For NaLiSn4As4 (P2/m), the question is at which biaxial strain in the (001) plane the strain normal to the plane reaches −1.23 %, within 0.10 %. Calculations with PBE in the unnamed plane-wave code answer it one run at a time. The calculations can only be carried out at a fixed set of settings, namely -1.6, -0.8, +0.8 and +1.6 %.

The search opens at +0.8 %, with a result of −0.76 %. The value so far is too high. Since a crystal that is stretched in a plane usually gets thinner across it, the next setting to try is +1.6 %, on the side this points to. It gives −1.48 %. The search ends without a match. Between +0.8 % and +1.6 %, which sit next to each other among the available settings, the result passes through −1.23 %, but neither run lands close enough. Of the two, +1.6 % comes nearest, at −1.48 %. Interpolating in a straight line suggests the target would be reached at about +1.32 %.